My question here is simple: what biaxial strain in the (0001) plane brings the minimum direct gap of BiTeCl (P6_3mc) to 1.536 eV, give or take 0.010 eV? To find out, I ran HSE06@PBE calculations in GPAW 26.7.0. The atomic positions and cells had been relaxed with PBE+D3(BJ) before I ran these calculations. Only the following settings could be computed: -1, 0, +1 and +2 %.

At +1 %, the result is 1.621 eV. The value is above the target. With only one point I cannot yet tell the direction, so my second run is at 0 %, giving 1.718 eV. Drawing a straight line through the last two results, I expect the target near +1.9 %. I ran the closest available setting, +2 %, and got 1.530 eV. That is close enough to the target of 1.536 eV, so the search ends after three runs.

For completeness, here are all the runs described above, in the order I made them.

| strain (%) | minimum direct gap (eV) |
|---|---|
| 1 | 1.621 |
| 0 | 1.718 |
| 2 | 1.530 |